GFN1-xTB calculations in tblite 0.8.0 are used to find the biaxial strain in its plane at which WS2 (single layer) has a maximum zone-centre phonon frequency without LO shift of 445 cm⁻¹, to within 1 cm⁻¹. The available settings are -0.8, 0, +0.8 and +1.6 %, and no runs can be made at other values.

Starting at 0 %, the result is 450 cm⁻¹.

Above target. To find the direction, a second run at −0.8 %: 455 cm⁻¹.

A straight line through the last two runs reaches the target at about +0.80 %. Nearest available setting: +0.8 %, giving 445 cm⁻¹.

That is near enough to 445 cm⁻¹, so the search ends after three runs.